### Finding the right mean nearest-neighbour distance among crystals that contain gold

Calculations with PBE+D3 in GPAW, made one candidate at a time, are used to find which of 10 crystals that contain gold reaches a mean nearest-neighbour distance of 2.3611 Å, within 0.0200 Å. Each candidate comes with a known mean atomic mass, listed here:

```json
[
  {"candidate": "AuBr", "structure": "P4_2/ncm", "mean atomic mass (u)": 138.44},
  {"candidate": "AuI", "structure": "P4_2/ncm", "mean atomic mass (u)": 161.94},
  {"candidate": "Au2SeO2", "structure": "I4/mmm", "mean atomic mass (u)": 100.98},
  {"candidate": "InAuO", "structure": "Cmme", "mean atomic mass (u)": 109.26},
  {"candidate": "CsAuO", "structure": "Cmcm", "mean atomic mass (u)": 115.29},
  {"candidate": "AuSn2", "structure": "fluorite", "mean atomic mass (u)": 144.80},
  {"candidate": "AuTe2I", "structure": "Pmma", "mean atomic mass (u)": 144.77},
  {"candidate": "AuBr", "structure": "zinc blende", "mean atomic mass (u)": 138.44},
  {"candidate": "ZnAu", "structure": "R-3m", "mean atomic mass (u)": 131.18},
  {"candidate": "InAgAu3", "structure": "P3m1", "mean atomic mass (u)": 162.72}
]
```

Previous results for crystals that contain gold suggest a useful rule: where the mean atomic mass is higher, the mean nearest-neighbour distance is mostly larger too. The search makes use of this.

1. Beginning with AuBr (zinc blende), we obtain a mean nearest-neighbour distance of 2.6675 Å.
2. Since the value is above the target, a crystal with a lower mean atomic mass comes next. CsAuO, whose mean atomic mass is 115.29 u, yields 2.3737 Å.

That settles it: this is the crystal that meets the target of 2.3611 Å.